Sought: one of 11 films with (11-20) faces that contain phosphorus with an ionisation energy of 5.01 eV, within 0.03 eV. Candidates are calculated one at a time with LDA in CP2K. Structures were relaxed beforehand with PBE. Earlier calculations give the band gap for each candidate, as follows.

```
candidate          crystal structure    film  band gap (eV)
Ga5As2P3(11-20)                  R3m   4.0 Å          1.702
Al3SbAsP(11-20)                 P3m1   8.2 Å          0.925
Al2SbP(11-20)                    R3m   4.1 Å          1.849
In5Sb2As2P(11-20)                R3m   6.7 Å          0.458
Al5AsP4(11-20)                   R3m   7.8 Å          1.288
AlP(11-20)                  wurtzite  15.5 Å          1.835
K4ZnP2(11-20)                   R-3m   8.5 Å          0.182
AlIn2AsP2(11-20)                P3m1   8.3 Å          1.306
Al5SbAs3P(11-20)                 R3m   4.1 Å          1.893
Ga5As4P(11-20)                   R3m   8.1 Å          1.048
In3AsP2(11-20)                  P3m1   4.3 Å          1.673
```

Within films with (11-20) faces that contain phosphorus, earlier results show band gap and ionisation energy mostly rising together, a larger band gap with a higher ionisation energy. This guides the search.

Starting with Al5SbAs3P(11-20) gives an ionisation energy of 5.72 eV. This is too high, so the next candidate has a smaller band gap: AlIn2AsP2(11-20), with 1.306 eV. It gives 5.44 eV. Following a linear estimate, the target should lie at a band gap of about 0.405 eV. No remaining crystal is closer to this than In5Sb2As2P(11-20), at 0.458 eV. Its result is 5.02 eV. The result is within the tolerance. This crystal is the one sought, found after three runs.